AuSn (NiAs type): the pressure that gives a volume per atom of 22.1 Å³ within 0.1 Å³ is sought. Each run uses PBEsol in GPAW 26.7.0. The grid of settings is fixed at 0, 2, 4 and 6 GPa, so every run has to use one of these.

Run 1: 0 GPa, result 22.5 Å³.

Current result: too high. Because pressure lowers the volume per atom, 2 GPa is the setting to try next. The run gives 22.1 Å³. Close enough to the target of 22.1 Å³. Search finished.